**Locating a wanted elastic constant C11 among crystals of space group R3c**

To find an elastic constant C11 of 85.7 GPa, within 10.0 GPa, among 11 crystals of space group R3c, we evaluate the candidates one at a time with SevenNet-0+D3(BJ) in SevenNet 0.13.0. Previous calculations fix the formation energy of every candidate. The table below gathers these results.

| candidate | formation energy (eV/atom) |
|---|---|
| NaNbS3 | -0.978 |
| NaVS3 | -0.777 |
| NaSbS3 | -0.426 |
| AlInO3 | -2.348 |
| CdTiO3 | -2.323 |
| HfCdO3 | -2.618 |
| ZrCdO3 | -2.468 |
| MgTiO3 | -3.043 |
| NaTaS3 | -1.042 |
| ScAlO3 | -3.374 |
| LiNbO3 | -2.548 |

The search draws on a trend among crystals of space group R3c: in earlier results, those with a higher formation energy mostly show a lower elastic constant C11.

The first candidate is CdTiO3, and its elastic constant C11 is 263.2 GPa. Too high, so we pick a crystal with a higher formation energy. The choice is NaVS3, at -0.777 eV/atom, which gives 79.6 GPa. This matches the target of 85.7 GPa, and the search stops after two runs.